To establish the biaxial strain in the (001) plane that gives Ba2TiSnO6 (P4/mmm) a band gap of 2.84 eV, within 0.02 eV, a series of r2SCAN calculations is run in VASP. Calculations are available only at 0, +0.8, +1.6 and +2.4 %.

Initially, a run is made at 0 %. It returns 2.97 eV. A value that is too high at the very edge of the range leaves only one direction open. Accordingly, +1.6 % is tried next, with a result of 2.73 eV. On a linear estimate from the last two points, the target would be met at about +0.87 %. A run at +0.8 %, the nearest setting available, gives 2.85 eV. The result meets the target of 2.84 eV within the tolerance, so the search stops after three runs.

All runs are listed in the following table in the order of their execution.

| strain (%) | band gap (eV) |
|---|---|
| 0 | 2.97 |
| 1.6 | 2.73 |
| 0.8 | 2.85 |